Which of 10 crystals that contain sodium has a volume per atom of 12.8 Å³, within 0.5 Å³? The volume per atom is calculated for one candidate at a time with PBE+D3(BJ) in GPAW. Known values of the mean atomic mass for the candidates are as follows.

| candidate | structure | mean atomic mass (u) |
|---|---|---|
| NaCl | rock salt | 29.2 |
| NaBF4 | Cmcm | 18.3 |
| Na3Sb | P6_3/mmc | 47.7 |
| Na2ClF | P4/mmm | 25.1 |
| NaF | rock salt | 21.0 |
| NaAgSe | P4/nmm | 69.9 |
| NaH | rock salt | 12.0 |
| NaS2 | I-42d | 29.0 |
| Na2Al2Se3S | P3m1 | 46.1 |
| NaBr | rock salt | 51.4 |

Earlier results for crystals that contain sodium show that those with a higher mean atomic mass mostly have a larger volume per atom. This guides the choice of the next candidate. Candidate 1 is Na2ClF, giving 17.7 Å³. The value is too high, so the search turns to a lower mean atomic mass: NaH, at 12.0 u, gives 13.1 Å³. That is within the tolerance, so this is the crystal the search was meant to find.